**Finding the pressure that gives MoSnO5 (Amm2) a chosen lattice parameter a**

The aim here is to find the pressure that gives MoSnO5 (Amm2) a lattice parameter a of 3.786 Å within 0.004 Å. All calculations were done with MACE-MPA-0 in MACE. Only 0, 5, 10 and 15 GPa can be used as settings.

At 5 GPa, the first calculation yields 3.834 Å. I found the value to be too high. As pressure usually shortens the lattice parameters, the next setting to try was 10 GPa, and it gave 3.809 Å. Drawing a straight line through the two most recent results puts the target at roughly 14.6 GPa. The nearest setting I can use is 15 GPa. It gives 3.787 Å. That is close enough to the target of 3.786 Å, and no further runs were needed.